Setting the biaxial strain in the (001) plane to obtain a given strain normal to the plane for SrTiO3 (cubic perovskite)

Calculations with LDA in VASP locate the biaxial strain in the (001) plane at which the strain normal to the plane of SrTiO3 (cubic perovskite) comes to 1.257 %, accepting a deviation of 0.100 %. We compute this quantity only at -2, -1, +1 and +2 %.

The first run, at +2 %, gives -1.080 %. So far the value is too low. The known trend that a crystal that is stretched in a plane usually gets thinner across it points toward +1 %, and the run there produces -0.556 %. A straight line through the last two runs reaches the target at about -2.5 %. The nearest available setting, -2 %, gives 1.227 %. With this value inside the tolerance around the target of 1.257 %, the search concludes.